Finding the strain along [100] under uniaxial stress at which MgCuO2 (P2_1/m) reaches a target uniaxial stress

Finding the strain along [100] under uniaxial stress at which the uniaxial stress of MgCuO2 (P2_1/m) is -1.42 GPa, within 0.30 GPa, took several r2SCAN calculations in VASP 6.6.1, which I describe below. Bear in mind that the calculations can be set up at -2, -1, +1 and +2 % and at no other settings.

To begin with I tried -2 %, which gave -3.06 GPa. The value so far was too low, and since more stretching needs more tensile stress, the next setting had to lie on the side that corrects this. I chose +1 %, which gave 1.36 GPa.

From a linear estimate based on the last two runs, the target should lie near -0.9 %, so I went to the nearest available setting, -1 %, and got -1.50 GPa. Since this lies within the tolerance, the search was complete after three runs.